How the strain along [0001] under uniaxial stress can be chosen to give InAlN2 (R3m) a set minimum direct gap

For InAlN2 (R3m), we look for the strain along [0001] under uniaxial stress that brings the minimum direct gap to 0.455 eV, allowing a deviation of 0.010 eV, and we do so by running revTPSS calculations in VASP 6.6.1. We should keep in mind that runs are possible only at -1.6, -0.8, 0, +0.8 and +1.6 %.

The first run, at 0 %, gives 0.346 eV.

Since the result is too low and one point does not reveal the direction, we try -1.6 % next and obtain 0.456 eV.

The result therefore lies close enough to the target of 0.455 eV, and we stop after two runs.